**Crystals that contain selenium screened for a target transverse speed of sound**

Target: transverse speed of sound of 2.387 km/s, within 0.030 km/s, among 8 crystals that contain selenium. Method r2SCAN, program unnamed, one candidate per run. From earlier calculations, the volume per atom is available for every candidate. These values are tabulated below.

```
candidate      structure  volume per atom (Å³)
Nb5Se4              I4/m                 18.96
Sn3SeS2            P-3m1                 25.40
MgCd2Se2S          I-4m2                 26.79
In3Ag3Te5Se           Cm                 26.47
Y2Se3               Immm                 29.40
LiInCo4Se8         F-43m                 19.53
HgSe         zinc blende                 29.55
ZnSe            wurtzite                 22.78
```

Earlier results for crystals that contain selenium show that those with a larger volume per atom mostly have a lower transverse speed of sound. This trend, which holds for crystals that contain selenium, was used to guide the choice.

For HgSe, taken first, the transverse speed of sound is found to be 1.316 km/s. Too low. Next is LiInCo4Se8, whose volume per atom is smaller (19.53 Å³). Result: 2.475 km/s. Too high. Next is ZnSe, whose volume per atom is larger (22.78 Å³). Result: 2.365 km/s. This crystal is the one sought, and the search ends here.